Picking one of the crystals that contain tin by its minimum direct gap

In this example we search among 12 crystals that contain tin. The goal is a minimum direct gap of 1.72 eV, within 0.20 eV. We run G0W0@r2SCAN calculations in VASP 6.6.1, one candidate after another. The structures used here were not relaxed with the same method. They were relaxed beforehand with HSE06.

The mean atomic mass does not need to be calculated. The table below gives it for every candidate.

\begin{tabular}{lrr}
\hline
candidate & structure & mean atomic mass (u) \\
\hline
SiSn & P6\_3mc & 73.4 \\
SnS & Pnma & 75.4 \\
Li8SnPbO8 & Amm2 & 28.3 \\
Ca2SnO4 & I4/mmm & 37.6 \\
Li8ZrSnO8 & Amm2 & 21.9 \\
CdSnO3 & R-3 & 55.8 \\
TiSnO4 & I-4m2 & 38.4 \\
Li8GeSnO8 & Amm2 & 20.8 \\
SrSnO3 & Pnma & 50.9 \\
CdSn5S6 & C2/m & 74.9 \\
CsSnI3 & Cmcm & 126.5 \\
Cu2ZnSnS4 & I-4 & 54.9 \\
\hline
\end{tabular}

We can use earlier results for crystals that contain tin. In these, a higher mean atomic mass usually comes with a smaller minimum direct gap. So the mean atomic mass helps us choose.

The first candidate is Li8ZrSnO8. Its minimum direct gap comes out as 5.88 eV. This result is too high. So we pick a crystal with a higher mean atomic mass. We choose SnS, whose mean atomic mass is 75.4 u. It gives 1.82 eV. This crystal is the one we wanted. The search ends after two runs.